Aim: among 10 crystals that contain tungsten, find one with a formation energy of -0.784 eV/atom, within 0.040 eV/atom. Candidates are calculated one by one with rev-vdW-DF2 in Quantum ESPRESSO 7.5.

Earlier calculations give the mean nearest-neighbour distance of each candidate:

```
candidate,structure,mean nearest-neighbour distance (Å)
ReWMo2S8,Pmm2,2.40
Zr2WSnS8,P3m1,2.54
Re3WTe7S,Pm,2.66
WPBr,P-6m2,2.56
W2TeSe2S,P3m1,2.54
WSeS,P-3m1,2.46
WMoTeSe3,P3m1,2.57
TiWMo2S8,P-6m2,2.42
WS2,R-3m,2.43
W2Te3Se,P3m1,2.68
```

The choice is guided by earlier results for crystals that contain tungsten: a larger mean nearest-neighbour distance has mostly come with a higher formation energy. Starting with ReWMo2S8, the calculated formation energy is -0.873 eV/atom. The result is too low. Next comes TiWMo2S8, whose mean nearest-neighbour distance is larger (2.42 Å). It gives -1.082 eV/atom. Moving away from the target, TiWMo2S8 shows that mean nearest-neighbour distance is not the only factor. The search goes on. To go up, the next choice is WSeS, whose mean nearest-neighbour distance of 2.46 Å is larger. It gives -0.762 eV/atom. WSeS meets the target with -0.762 eV/atom, after three runs.